Which biaxial strain in the (010) plane gives Si2GeO6 (C222) a strain normal to the plane of 1.26 %? We accept results within 0.20 %. The calculations use LAMMPS with rigid-ion Morse. The available settings are -1.6, -0.8, +0.8 and +1.6 %. Runs at any other setting are not possible.

The first setting is +1.6 %. It gives -1.79 %. With the value too low, and knowing that a crystal that is stretched in a plane usually gets thinner across it, we choose -0.8 %. This run gives 0.88 %.

We moved the right way but not far enough. At -1.6 % we get 1.76 %. The search ends without a match. The settings -1.6 % and -0.8 % are next to each other, and 1.26 % lies between their results. Both miss the tolerance. -0.8 % comes closest, at 0.88 %. Linear interpolation between the two gives about -1.15 %.